The target is a band gap of 1.202 eV for PbTe (rock salt), within 0.020 eV. The setting to vary is the share of Pb replaced by Sn. Each run uses PBE0 in PySCF. The structures used here come from a relaxation with HSE06. Only the following settings can be computed: 0, 25, 50 and 75 %.

First run: at 0 %, the value is 1.905 eV. An extreme setting was tried first. The value there is too high. Only one direction is left open. Setting 25 % is run next. It yields 1.190 eV. This is close enough. The search is complete after two runs.